**Pressure required for a target density in MgAg (CsCl type)**

Calculations with LDA in SIESTA are used to find the pressure at which MgAg (CsCl type) has a density of 7.10 g/cm³, within 0.03 g/cm³. The available settings are limited to 0, 2.5, 5 and 10 GPa.

The search is started at 0 GPa, where 6.45 g/cm³ is obtained. Because pressure raises the density, and the value so far is too low, the search was moved to 5 GPa. A value of 6.80 g/cm³ was found. By linear estimate, the target should be reached at about 9.3 GPa. The next run is therefore made at 10 GPa, which gives 7.10 g/cm³. This lies within the tolerance of the target, and the search is stopped here.